We are looking among 10 crystals that contain tin for one with an effective electron mass of 0.324 mₑ, give or take 0.020 mₑ. Each candidate is calculated separately with revTPSS in VASP.

The table shows the band gap of every candidate, taken from earlier calculations.

| candidate | band gap (eV) |
|---|---|
| SnSiO4 (I4_1/a) | 2.182 |
| TiSi2SnO8 (Pmmm) | 1.373 |
| TiGe2SnO6 (P4/mmm) | 1.563 |
| La2Sn2O7 (Fd-3m) | 2.897 |
| Si2SnO6 (C2) | 3.370 |
| GeSnO4 (I4_1/a) | 1.166 |
| Sn3As4 (P-43m) | 0.573 |
| Mg4Si2GeSnN8 (P1) | 2.697 |
| Si3SnO8 (C2/m) | 3.429 |
| Ge2SnO6 (C2/c) | 2.305 |

We can use what is known for crystals that contain tin. In earlier results, those with a larger band gap mostly had a larger effective electron mass, so that is how we pick.

We start with Mg4Si2GeSnN8: 0.274 mₑ. The result falls short, so we pick La2Sn2O7, whose band gap is larger at 2.897 eV. We get 0.331 mₑ. This is the crystal we were after, found after two runs.